**Finding the right biaxial strain in the (111) plane for a chosen mean nearest-neighbour distance in CdSe (zinc blende)**

At which biaxial strain in the (111) plane does the mean nearest-neighbour distance of CdSe (zinc blende) reach 2.6625 Å, to within 0.0010 Å? Calculations with PBE+D4 in CP2K can answer that. The calculations can only be run at a fixed set of settings: -1.5, -0.75, 0, +0.75 and +1.5 %.

Starting at 0 %, the calculation gives 2.6561 Å. The result so far is too low, and physics points the way: stretching a crystal usually moves its atoms apart. Moving accordingly to +0.75 % gives 2.6597 Å. By a linear estimate from the last two runs, the target lies near +1.33 %. The run at +1.5 %, the nearest setting available, gives 2.6627 Å. That is within the tolerance, so the search ends after three runs.